# Searching sheets that contain sulfur for a given electron affinity

Among 14 sheets that contain sulfur, which one has an electron affinity of 5.436 eV to within 0.060 eV? I find out by calculating candidates one by one with rev-vdW-DF2, in CP2K 2026.2. The structures used here had been relaxed beforehand with PBE+D3(BJ), not with the method of the calculations themselves.

The band gap of each candidate is known from earlier calculations and is listed below.

```
candidate           form  band gap (eV)
ZrHfS4          2 layers          1.055
Pt3SnSe6S2      2 layers          0.638
ZrHf2Se4S2      2 layers          0.477
ZrHfSn2S8       2 layers          1.220
Hf3Se5S     single layer          0.692
NbReMo2S8   single layer          1.119
Zr2HfS6         2 layers          1.032
HfS2            5 layers          1.050
ZnPS3       single layer          2.156
ZrHf3S8         2 layers          1.108
In3Se2S     single layer          1.606
ZrSnS4      single layer          0.201
WS2             3 layers          1.111
W2MoS6      single layer          1.864
```

I choose candidates with the help of earlier results for sheets that contain sulfur: in these, the band gap and the electron affinity mostly move in opposite directions, so a larger band gap points to a smaller electron affinity.

I start with In3Se2S and obtain 4.555 eV. The value falls short of the target. Next comes Zr2HfS6, with a smaller band gap of 1.032 eV, and it gives 5.622 eV. From the last two results, a straight line points to a band gap of about 1.132 eV. I take NbReMo2S8, whose band gap of 1.119 eV is the closest remaining, and get 4.489 eV. Too low. I therefore pick HfS2, whose band gap is smaller at 1.050 eV, and obtain 5.400 eV. This crystal fits 5.436 eV, and it ends the search after four runs.